This page records a search among 11 silicon-doped crystals for a substitution energy of -0.688 eV (tolerance 0.070 eV). Each candidate was calculated individually with PET-OMAD-S as implemented in UPET 0.3.1.

Earlier calculations provide the change in volume per atom for every candidate, as given in the following table.

```
candidate     crystal structure                      defect  change in volume (%)
Ti4Co7Ge6                 Im-3m  Si-doped, cell of 34 atoms                  -0.5
Sc3Ga2InN6                   Cm  Si-doped, cell of 24 atoms                  -1.8
GaAs                zinc blende  Si-doped, cell of 32 atoms                  -0.1
Sc4Al2GaInN8               P2/m  Si-doped, cell of 32 atoms                   0.9
Ga2In2AsP3                  R3m  Si-doped, cell of 32 atoms                   0.3
AlCuPt2                  P4/mmm  Si-doped, cell of 32 atoms                  -0.2
Li2GaIr                   F-43m  Si-doped, cell of 32 atoms                  -1.0
ZrTiAs2                   P-6m2  Si-doped, cell of 32 atoms                  -0.1
TiAlCu2                 Heusler  Si-doped, cell of 32 atoms                  -0.6
Al4B3As6N                    Cm  Si-doped, cell of 42 atoms                   2.3
LiGaAg2                 Heusler  Si-doped, cell of 32 atoms                  -0.5
```

Among silicon-doped crystals, a larger change in volume per atom has in earlier results mostly gone together with a higher substitution energy, and the search makes use of this.

The search begins with Si-doped GaAs, which gives 1.072 eV.

The value lies above the target. Si-doped Li2GaIr, whose change in volume per atom is smaller at -1.0 %, is therefore calculated next and gives -0.726 eV.

This is the crystal that was looked for, and the search concludes after two runs.